Tuning the volume per atom of NaNbO3 (P4/mbm) by biaxial strain in the (100) plane

At which biaxial strain in the (100) plane does the volume per atom of NaNbO3 (P4/mbm) reach 11.48 Å³, within 0.02 Å³? PET-OMAD-S+D3(BJ) calculations in UPET are used to find out. No settings other than -1, -0.5, 0, +0.5 and +1 % can be run.

We start at 0 % and obtain 11.62 Å³.

The value so far is too high. Since stretching a crystal usually gives it more volume, the next run uses -1 %, which gives 11.47 Å³.

With the result this close to 11.48 Å³, within the tolerance, no further runs are needed. The search took two runs.

Exactly 11.48 Å³ would lie at about -0.933 %, interpolated between the runs.